# Matching a wanted maximum zone-centre phonon frequency without LO shift within crystals of four elements

Among 13 crystals of four elements, we look for one with a maximum zone-centre phonon frequency without LO shift of 291 cm⁻¹, within 30 cm⁻¹. Each candidate is calculated in turn with MACE-MPA-0+D3(BJ) in MACE.

The table lists the bulk modulus of every candidate, taken from earlier calculations.

\begin{tabular}{lr}
\hline
candidate & bulk modulus (GPa) \\
\hline
Si2SnCO8 (Imm2) & 126.5 \\
ScAl2InS6 (Cm) & 61.2 \\
ZnCd4TeSe4 (R3m) & 44.7 \\
Ga2InSb2As (Cm) & 50.6 \\
Si2GePbO8 (C2) & 18.2 \\
Y2AlGa2N5 (R-3m) & 197.2 \\
Mg2Pb3SeS4 (R3m) & 60.6 \\
Al2CuAgSe4 (I-4) & 64.6 \\
SrCaHf2O6 (P4/mmm) & 173.2 \\
Mg2ZnCd2S5 (Imm2) & 62.4 \\
Mg4NbAlO8 (I-4) & 86.2 \\
ZrHf2SnS8 (P2/m) & 45.3 \\
Ga5In3TeSe7 (Cm) & 33.2 \\
\hline
\end{tabular}

For crystals of four elements, previous calculations show a trend: the bulk modulus and the maximum zone-centre phonon frequency without LO shift mostly rise together. A higher bulk modulus therefore suggests a higher maximum zone-centre phonon frequency without LO shift. The first candidate is ZnCd4TeSe4, with a maximum zone-centre phonon frequency without LO shift of 213 cm⁻¹. To raise the result, we choose Ga2InSb2As, whose bulk modulus of 50.6 GPa is higher. The calculation gives 234 cm⁻¹. Since the value falls short of the target, Mg2Pb3SeS4 follows, with a higher bulk modulus of 60.6 GPa. It yields 317 cm⁻¹. That settles the search: this crystal is the one wanted.